### Finding the biaxial strain in the (001) plane at which Ta3Al5 (Pmmm) reaches a given mean nearest-neighbour distance

Aim: find the biaxial strain in the (001) plane at which Ta3Al5 (Pmmm) has a mean nearest-neighbour distance of 2.747 Å (tolerance 0.001 Å). Method: PET-OMat-S, run in UPET. Calculations are limited to the settings -2, -1, 0, +1 and +2 %.

At 0 % the result is 2.755 Å. As the value is too high and stretching a crystal usually moves its atoms apart, the search moves to -2 %. This gives 2.738 Å. The last two runs, joined by a straight line, meet the target at roughly -0.9 %. Using -1 %, the nearest available, gives 2.747 Å. This is close enough to 2.747 Å, so the search ends here, after three runs.

For reference, the full list of runs, in the sequence they were done:

```
strain (%),mean nearest-neighbour distance (Å)
0,2.755
-2,2.738
-1,2.747
```